Target: density of 9.6 g/cm³ (tolerance 0.2 g/cm³). Candidates: 12 crystals of space group Pmm2. Method: r2SCAN+rVV10, VASP, one candidate per run.

The following table lists the known mean atomic mass of each candidate.

```
candidate   mean atomic mass (u)
HfNbW2Se8                  105.9
Sr2ZrPbO6                   57.0
In2B2AsN3                   46.0
Nb3AlPtMo3                  98.6
Ga2TeI2O                    89.5
La2WMoN6                    64.2
NbMoN2                      54.2
Ag3Sb                      111.3
Ti3MoSi3Ge                  49.6
TaSn2SbO6                   63.6
MgGe4SnO6                   44.1
NbW3Se8                    106.3
```

Earlier results for crystals of space group Pmm2 show that those with a higher mean atomic mass mostly have a higher density. This guides the choice of candidates.

Candidate 1: Sr2ZrPbO6, result 6.4 g/cm³. This is too low, so a crystal with a higher mean atomic mass is next: HfNbW2Se8, with 105.9 u. It gives 8.0 g/cm³. Since the value is below the target, Ag3Sb is chosen for its higher mean atomic mass (111.3 u). Result: 9.5 g/cm³. The crystal sought has been found, after three runs.